Finding the pressure that gives PbTe (rock salt) a chosen minimum direct gap

For PbTe (rock salt), I searched for the pressure that gives a minimum direct gap of 1.03 eV within 0.01 eV, using calculations with HSE06@PBE in GPAW 26.7.0. The atomic positions and cell shapes come from a relaxation that I had done before with r2SCAN. Runs were possible only at 0, 0.5, 1 and 2 GPa, so I had to choose from these values.

I started at 0 GPa and got 1.14 eV. The starting setting was already at the limit of the range, and the value was too high, so only one direction was left to search. The run with 0.5 GPa gave 1.12 eV. The value was getting closer but had not reached the target yet. I therefore tried 2 GPa, a bit further on, which gave 1.04 eV. Since this lies within the tolerance, I took it as the final result and stopped.

I have collected every run in the following table, keeping the order in which they were done.

\begin{tabular}{lr}
\hline
pressure (GPa) & minimum direct gap (eV) \\
\hline
0 & 1.14 \\
0.5 & 1.12 \\
2 & 1.04 \\
\hline
\end{tabular}